In this section, the share of Au replaced by Pt was sought at which the density of states near the Fermi level of ScAu (CsCl type) reached 0.728 states/eV per atom to within 0.009 states/eV per atom. The runs were made with PBEsol in Quantum ESPRESSO. Only the settings 0, 33.3, 66.7 and 100 % were open to calculation.

The first run, at 100 %, gave 0.641 states/eV per atom. A value that was too low came from the first run, which had used the outermost setting. This left settings on a single side, and the run with 66.7 % that came next gave 0.680 states/eV per atom. A linear estimate from the last two runs placed the target near 26 %. The run was made at the nearest available setting, 33.3 %, and gave 0.732 states/eV per atom. It fell within the tolerance, so the search stopped at this point.